# Finding the biaxial strain in the (001) plane that gives PdH (rock salt) a chosen volume per atom

My aim was to find the biaxial strain in the (001) plane for which the volume per atom of PdH (rock salt) comes to 8.47 Å³ with an accuracy of 0.01 Å³. I did this with WC in ABINIT. Only -0.8, 0, +0.8 and +1.6 % could be used as settings in my runs.

For a starting point I chose 0 %. This gave 8.50 Å³.

Because stretching a crystal usually gives it more volume, and my value was too high, I tried −0.8 % next and obtained 8.47 Å³. Since this lies within the tolerance, I took it as the final result and stopped.